Finding the strain along [010] under uniaxial stress that sets the volume per atom of Zr3HfO8 (Amm2)

This search determines the strain along [010] under uniaxial stress that brings the volume per atom of Zr3HfO8 (Amm2) to 11.580 Å³ (tolerance 0.004 Å³). Each run is a PBE calculation in Quantum ESPRESSO 7.5. Runs are available only at 0, +0.75, +1.5 and +2.25 %.

The search starts at 0 %, where the value is 11.492 Å³. The result so far is too low. Since stretching a crystal usually gives it more volume, the next run uses +1.5 %, which gives 11.547 Å³. The last two results, joined by a straight line, point to about +2.40 %. We run the nearest available setting, +2.25 %, and obtain 11.581 Å³. The result matches the target of 11.580 Å³ within the tolerance, so the search stops after three runs.

The table below lists all runs described above in the order in which they were made.

| strain (%) | volume per atom (Å³) |
|---|---|
| 0 | 11.492 |
| 1.5 | 11.547 |
| 2.25 | 11.581 |